My aim was to find the strain along [001] under uniaxial stress for which the volume per atom of Zn2TeSe (P-4m2) comes to 25.109 Å³ with an accuracy of 0.010 Å³. I did this with PBEsol in VASP 6.6.1. My calculations are limited to the settings 0, +1, +2 and +3 %.

I started at +2 % and got 25.249 Å³. Because stretching a crystal usually gives it more volume, and my value was too high, I tried 0 % next and obtained 25.114 Å³. Since this lies within the tolerance, I took it as the final result and stopped.